**Finding the biaxial strain in the (001) plane that gives CoNiPt6Si8 (Cm) a set volume per atom**

The volume per atom of CoNiPt6Si8 (Cm) depends on the biaxial strain in the (001) plane. We look for the setting that gives 14.89 Å³, within 0.03 Å³. Each run uses PBE in CP2K. The runs exist for 0, +1, +2 and +3 %, and for no other settings.

We begin with 0 %. This gives 14.55 Å³. Our current result is too low. Because stretching a crystal usually gives it more volume, we choose +1 % next. That run gives 14.72 Å³. Fit a straight line to the last two points. It predicts the target at about +2.0 %. At +2 %, the nearest setting, we obtain 14.89 Å³. At +2 % we get 14.89 Å³. That meets the target, after three runs in total.